Among 15 crystals that contain chromium, one is sought whose formation energy equals −1.37 eV/atom within 0.08 eV/atom. Each candidate is calculated in turn with PBEsol in VASP 6.6.1. For all candidates, the mean atomic mass is available in advance, as shown below.

<table>
<tr><th>candidate</th><th>structure</th><th>mean atomic mass (u)</th></tr>
<tr><td>Ca2CrNiO6</td><td>P4/mmm</td><td>28.7</td></tr>
<tr><td>Cr3Pt</td><td>Pm-3n</td><td>87.8</td></tr>
<tr><td>CrRu2WN4</td><td>P3m1</td><td>61.8</td></tr>
<tr><td>CrReS6</td><td>P4/m</td><td>53.8</td></tr>
<tr><td>CrNiBi2O6</td><td>P4mm</td><td>62.5</td></tr>
<tr><td>CrF3</td><td>R-3c</td><td>27.2</td></tr>
<tr><td>LaCrAsS</td><td>P4/nmm</td><td>74.5</td></tr>
<tr><td>La2MnCrS6</td><td>Fm-3m</td><td>57.7</td></tr>
<tr><td>CrW3C2N2</td><td>Fmm2</td><td>81.9</td></tr>
<tr><td>Cr8B3C</td><td>P422</td><td>38.4</td></tr>
<tr><td>Zn2CrFe</td><td>P4/mmm</td><td>59.7</td></tr>
<tr><td>CrW2O9</td><td>P4/mmm</td><td>47.0</td></tr>
<tr><td>Ti2CrWC4</td><td>R-3m</td><td>47.5</td></tr>
<tr><td>Cr2AlCuSe6</td><td>R3</td><td>66.8</td></tr>
<tr><td>Ti3CrMoN5</td><td>I4mm</td><td>36.2</td></tr>
</table>

In earlier results for crystals that contain chromium, those with a higher mean atomic mass mostly had a higher formation energy. The search relies on this trend when choosing candidates.

For the first candidate, Ca2CrNiO6, the calculated formation energy is −2.10 eV/atom. The result lies below the target, so the search turns to Ti2CrWC4, whose mean atomic mass of 47.5 u is higher. Its calculated value is −0.47 eV/atom. From the last two results, a linear estimate puts the target at a mean atomic mass of about 37.1 u. The best match among the remaining candidates is Ti3CrMoN5, with 36.2 u. It gives −1.35 eV/atom. That result is within the tolerance, so this is the crystal that was sought.